# Finding the biaxial strain in the (001) plane that gives KLaHfSnO6 (P4mm) the wanted minimum direct gap

At which biaxial strain in the (001) plane does the minimum direct gap of KLaHfSnO6 (P4mm) come to 3.116 eV, within 0.010 eV? Calculations with PBEsol in VASP answer this. The available settings are limited to 0, +1.2, +2.4 and +3.6 %, and no runs are possible between or beyond them.

Starting at +2.4 %, the calculation gives 3.030 eV. The result is too low. To see which way to move, a second run is made at +1.2 %, giving 3.122 eV. That result is close enough to 3.116 eV, and the search stops.